**TiTaSi4 (P2/c): finding the biaxial strain in the (100) plane that gives the wanted mean nearest-neighbour distance**

For TiTaSi4 (P2/c), which biaxial strain in the (100) plane gives a mean nearest-neighbour distance of 2.5282 Å? A result within 0.0020 Å counts. We find out with HSE06 in the unnamed plane-wave code. The calculations can be done at -1.5, -0.75, 0, +0.75 and +1.5 %. No other settings are available.

First run: at -0.75 %, we get 2.5193 Å. The last value was too low. Since stretching a crystal usually moves its atoms apart, the right move is toward +0.75 %. The result there is 2.5360 Å. Using a straight line through the last two runs, we expect the target near +0.05 %. The closest setting is 0 %, and it gives 2.5279 Å. That falls within the tolerance. We are done after three runs.